### Screening films that contain cadmium for a target work function

We look for a crystal among 12 films that contain cadmium whose work function is 2.9 eV, to within 0.1 eV. Each candidate is calculated in turn with PBEsol, using VASP. Earlier calculations provide the mean nearest-neighbour distance for every candidate, as summarised below.

```
candidate            crystal structure                     film  mean nearest-neighbour distance (Å)
Cd3Ni(111)                  Cu3Au type                    9.5 Å                                 2.74
LaInCd2(111)                         –   8 Å, Cd at the surface                                 3.16
In4CdAu(110)                         –   9 Å, Cd at the surface                                 2.87
Ca3Cd15Bi2(111)                      –  13 Å, Bi at the surface                                 3.08
SrCd(110)                    CsCl type                    8.4 Å                                 3.38
TiCd(100)                       P4/nmm                   10.0 Å                                 2.76
LiCdPtSn(110)                    F-43m                    6.9 Å                                 2.78
SrLaCd2(110)                         –  11 Å, La at the surface                                 3.29
InCd2Au(100)                         –   7 Å, Cd at the surface                                 2.93
Cd3Au3Sn4Sb2(10-10)                  –  12 Å, Sb at the surface                                 2.80
MgAl2CdPt4(001)                      –  10 Å, Cd at the surface                                 2.56
Cd5Ag3Au2(11-20)                     –   8 Å, Au at the surface                                 2.81
```

In earlier results for films that contain cadmium, crystals with a larger mean nearest-neighbour distance were mostly found to have a smaller work function. This is taken into account when selecting the next candidate. For In4CdAu(110), the first crystal calculated, the result is 4.1 eV. This is too high, so a crystal with a larger mean nearest-neighbour distance is next: SrCd(110), whose mean nearest-neighbour distance is 3.38 Å. It gives 2.9 eV. It matches the target of 2.9 eV within the tolerance, and the search stops after two runs.